Matching a target mean nearest-neighbour distance within a set of crystals that contain tellurium

Among 13 crystals that contain tellurium, we look for one whose mean nearest-neighbour distance comes to 3.058 Å, with a tolerance of 0.020 Å. We compute the mean nearest-neighbour distance candidate by candidate, using r2SCAN+rVV10 in VASP.

We already know the mean atomic mass of all candidates, as the following table shows.

\begin{tabular}{lr}
\hline
candidate & mean atomic mass (u) \\
\hline
ScBiTe2S (R3m) & 108.24 \\
Zn4Te3S (P-43m) & 84.55 \\
ZrSiTe (P4/nmm) & 82.30 \\
Ge2Sb4Te7Se (Pm) & 114.61 \\
Ga2TeS2 (I4\_1md) & 66.23 \\
InTe (P6\_3/mmc) & 121.21 \\
MoTeS (R3m) & 85.20 \\
LiYTe2 (R-3m) & 87.76 \\
PdPtTe2 (R3m) & 139.18 \\
PbTeO3 (P2\_1/m) & 76.56 \\
MgTe (R3m) & 75.95 \\
HfTeS (P-6m2) & 112.72 \\
Sn4Te2Se3S2O (Pm) & 87.26 \\
\hline
\end{tabular}

The choice follows a trend from earlier results. In crystals that contain tellurium, the mean nearest-neighbour distance is mostly larger when the mean atomic mass is higher.

We start with MgTe, whose mean nearest-neighbour distance comes out at 2.788 Å.

Since the last value is too low, the next candidate is LiYTe2, with a higher mean atomic mass of 87.76 u. We obtain 3.045 Å.

That is close enough to 3.058 Å, and the search ends with this crystal.